The density of TaMoP2Cl2 (P-6m2) depends on the pressure. We look for the setting that gives 6.72 g/cm³, within 0.02 g/cm³. Each run uses PBE+D3(BJ) in GPAW. We can run the calculation only at 0, 1, 2 and 4 GPa.

The first run, at 2 GPa, gives 6.76 g/cm³. Physics points the way here: pressure raises the density. With the value too high, we pick 0 GPa. The result is 6.56 g/cm³.

The results at 0 GPa and 2 GPa bracket the target. The next run, at 1 GPa, lies between them and yields 6.66 g/cm³. The search ends without a match. Results for 1 GPa and 2 GPa bracket the target of 6.72 g/cm³, but both miss the tolerance. We report 2 GPa as the closest, at 6.76 g/cm³. Linear interpolation puts the target near 1.6 GPa.